This entry searches 11 point defects in crystals that contain arsenic for a defect formation energy of 2.4 eV within 0.1 eV. Each candidate is calculated in turn with r2SCAN in GPAW.

The following values of outward shift of the neighbours come from earlier calculations on the candidates.

```
candidate   crystal structure                                             defect  mean outward shift of neighbours (Å)
B3AsP2                   Pmm2          B vacancy (site 3 of 4), cell of 23 atoms                                   0.0
Al3SbAsP                 P3m1                       As vacancy, cell of 23 atoms                                  −0.1
AlGa4As5                   Cm  As-on-Ga antisite (site 4 of 4), cell of 30 atoms                                   0.1
Al2AsP                  P-4m2                       As vacancy, cell of 31 atoms                                  −0.2
CaAgAs                  P-62m                       Ca vacancy, cell of 26 atoms                                   0.0
CaBe2As2                P-3m1                       As vacancy, cell of 44 atoms                                   0.0
Al3As2P                 I-4m2                        P vacancy, cell of 29 atoms                                  −0.2
Al2GaBAs4                  Pm         As vacancy (site 4 of 4), cell of 31 atoms                                   0.1
Nb2AsP                     Cm         Nb vacancy (site 4 of 4), cell of 23 atoms                                   0.0
GaB2As3                  Imm2         As vacancy (3-fold site), cell of 29 atoms                                   0.0
Al3GaSbAs3                R3m                As-on-Al antisite, cell of 32 atoms                                   0.1
```

In earlier results for point defects in crystals that contain arsenic, those whose outward shift of the neighbours is larger mostly have a lower defect formation energy. The selection follows this rule, restricted to point defects in crystals that contain arsenic. Starting with the As vacancy in Al2AsP, the calculated defect formation energy is 4.3 eV. Above target, so a larger outward shift of the neighbours is needed. The B vacancy in B3AsP2, at 0.0 Å, gives 3.2 eV. The next candidate, the As-on-Ga antisite in AlGa4As5, has a larger outward shift of the neighbours of 0.1 Å and gives 2.4 eV. This matches the target of 2.4 eV within the tolerance, so the crystal is the one looked for.